Using SevenNet and SevenNet-l3i5, the formation energy of 11 crystals of space group I-42d that contain oxygen is calculated candidate by candidate until one reaches -2.788 eV/atom within 0.040 eV/atom. We start from the mean atomic mass, which is known for all candidates:

```
candidate,mean atomic mass (u)
GePbH2O4,43
SiO2,20
Mg2SiO4,20
Mg2SnO4,33
Mg2TiO4,23
ZnBeO2,27
CaGeH2O4,22
SrGeH2O4,28
Mg2GeO4,26
AlCuO2,31
BaGeH2O4,34
```

To guide the choice, we use a trend from earlier results for crystals of space group I-42d that contain oxygen: those with a higher mean atomic mass mostly have a higher formation energy. We begin with SrGeH2O4 and obtain -1.840 eV/atom. To bring the value down, SiO2 is calculated (mean atomic mass 20 u, lower): -2.802 eV/atom. That result matches the target of -2.788 eV/atom, and the search stops after two runs.